Search over 11 crystals of space group P-3m1 for a density of states near the Fermi level of 1.3 states/eV per atom, within 0.1 states/eV per atom. Method: PBE. Program: SIESTA 5.4.2. One candidate per run. Known mean nearest-neighbour distance, taken from earlier calculations, per candidate:

```
candidate   mean nearest-neighbour distance (Å)
HfTa                                     3.0375
Cu3P                                     2.3621
Al2CdCu                                  2.5375
TiTa                                     2.8917
LiTiS2                                   2.5054
MnTl2CoCl6                               2.6592
Nb4Al2CN                                 2.3569
TaNbC2                                   2.2416
Fe3Co2Pd                                 2.4641
Zr2NbN3                                  2.2654
ZrTa                                     3.0063
```

In earlier data on crystals of space group P-3m1, candidates whose mean nearest-neighbour distance is larger mostly also have a density of states near the Fermi level that is higher. The next pick relies on this. Starting with Cu3P gives a density of states near the Fermi level of 0.2 states/eV per atom. Too low, so the search moves to a larger mean nearest-neighbour distance. ZrTa has 3.0063 Å and gives 1.6 states/eV per atom. A linear estimate from the last two results gives a mean nearest-neighbour distance of about 2.8683 Å. The nearest candidate left is TiTa (2.8917 Å). Result: 1.5 states/eV per atom. A straight line through the last two results puts the target at a mean nearest-neighbour distance of about 2.6625 Å. Of the candidates left, MnTl2CoCl6 comes nearest, with 2.6592 Å. It gives 0.7 states/eV per atom. The search ended without a match after four runs. The results so far and the search rule place the wanted mean nearest-neighbour distance between 2.6592 Å and 2.8917 Å. None of the untried candidates falls in that range. The closest result was that of TiTa, with 1.5 states/eV per atom.